### Searching crystals that contain tin for a target minimum direct gap

Which of these 12 crystals that contain tin has a minimum direct gap of 1.2 eV, within 0.1 eV? The minimum direct gap is calculated for one candidate at a time with PBE in FLEUR. The geometries used here had been relaxed with PBE+D3(BJ) first. The candidates and their known mean atomic mass are as follows.

<table>
<tr><th>candidate</th><th>structure</th><th>mean atomic mass (u)</th></tr>
<tr><td>SnSeS</td><td>C2/m</td><td>76.6</td></tr>
<tr><td>ZnSnO2</td><td>P4mm</td><td>54.0</td></tr>
<tr><td>SnS2</td><td>CdI2 type</td><td>60.9</td></tr>
<tr><td>Hf3SnS8</td><td>P-3m1</td><td>75.9</td></tr>
<tr><td>Sn2Se3S</td><td>P-3m1</td><td>84.4</td></tr>
<tr><td>Sn3SeS5</td><td>P3m1</td><td>66.2</td></tr>
<tr><td>MgSnO2</td><td>P4mm</td><td>43.8</td></tr>
<tr><td>PtSnS4</td><td>P2/m</td><td>73.7</td></tr>
<tr><td>Sn3Se4S2</td><td>R3</td><td>81.8</td></tr>
<tr><td>SnSe2</td><td>CdI2 type</td><td>92.2</td></tr>
<tr><td>SnSeS</td><td>P6_3mc</td><td>76.6</td></tr>
<tr><td>SnPF</td><td>P3m1</td><td>56.2</td></tr>
</table>

For crystals that contain tin, the mean atomic mass and the minimum direct gap have mostly moved in opposite directions in earlier results. So we pick candidates with that in mind.

The search opens with MgSnO2, whose minimum direct gap is 1.9 eV. That is above the target. A crystal with a higher mean atomic mass should help, so Sn3SeS5 (66.2 u) is next, giving 1.2 eV. That fits the target of 1.2 eV. The crystal is found after two runs.